## Search among crystals that contain titanium for a target density of states near the Fermi level

A density of states near the Fermi level of 0.798 states/eV per atom, to within 0.030 states/eV per atom, is the aim of a search among 15 crystals that contain titanium. Candidates are calculated one at a time with PBEsol in the unnamed code. Earlier calculations give the following values of the mean nearest-neighbour distance for the candidates.

```json
[
  {"candidate": "Ti3Sb", "structure": "P6_3/mmc", "mean nearest-neighbour distance (Å)": 2.8503},
  {"candidate": "ZrTi3N4", "structure": "I4/mmm", "mean nearest-neighbour distance (Å)": 2.1264},
  {"candidate": "TiCoGe", "structure": "P-62m", "mean nearest-neighbour distance (Å)": 2.4376},
  {"candidate": "TiFe2BiO6", "structure": "R3", "mean nearest-neighbour distance (Å)": 1.9773},
  {"candidate": "Ti2GaCu", "structure": "I4/mmm", "mean nearest-neighbour distance (Å)": 2.7149},
  {"candidate": "Ti2AlAg", "structure": "I4/mmm", "mean nearest-neighbour distance (Å)": 2.7815},
  {"candidate": "TiZnNi2", "structure": "Heusler", "mean nearest-neighbour distance (Å)": 2.5066},
  {"candidate": "HfTi", "structure": "Cm", "mean nearest-neighbour distance (Å)": 2.9314},
  {"candidate": "Sr2TiRuO6", "structure": "P4/mmm", "mean nearest-neighbour distance (Å)": 2.0931},
  {"candidate": "Ti3TaC4", "structure": "Pm-3m", "mean nearest-neighbour distance (Å)": 2.1677},
  {"candidate": "Ti3CrMoN5", "structure": "I4mm", "mean nearest-neighbour distance (Å)": 2.0555},
  {"candidate": "Ti2N", "structure": "P-31m", "mean nearest-neighbour distance (Å)": 2.0693},
  {"candidate": "TiAu", "structure": "WC type", "mean nearest-neighbour distance (Å)": 2.8231},
  {"candidate": "TiWGe", "structure": "I4mm", "mean nearest-neighbour distance (Å)": 2.7060},
  {"candidate": "TiMoN", "structure": "R3m", "mean nearest-neighbour distance (Å)": 2.0661}
]
```

The choice is guided by earlier results for crystals that contain titanium, in which those with a larger mean nearest-neighbour distance mostly have a higher density of states near the Fermi level.

The first candidate is Sr2TiRuO6, for which a density of states near the Fermi level of 0.343 states/eV per atom is obtained. Too low a value is obtained, so the search moves to a larger mean nearest-neighbour distance. For TiCoGe, with 2.4376 Å, the result is 0.802 states/eV per atom. The crystal sought is thus found after two runs.